Finding the share of Zn replaced by Cd that gives MgZn3O4 (Pm) a chosen mean nearest-neighbour distance

We want the mean nearest-neighbour distance of MgZn3O4 (Pm) to come to 2.0287 Å, within 0.0060 Å, and ask which share of Zn replaced by Cd achieves this. The answer comes from PBEsol calculations in VASP. Only the settings 0, 33.3, 66.7 and 100 % are open to calculation, and no values in between can be tried.

Starting at 33.3 %, we find 1.9923 Å. The value is too low, but from one run we cannot tell the direction. So we try 100 %, which gives 2.0835 Å. The last two points, joined by a straight line, reach the target at about 60 %. At 66.7 %, the nearest setting, the result is 2.0263 Å. This is within the tolerance, and the search ends here after three runs.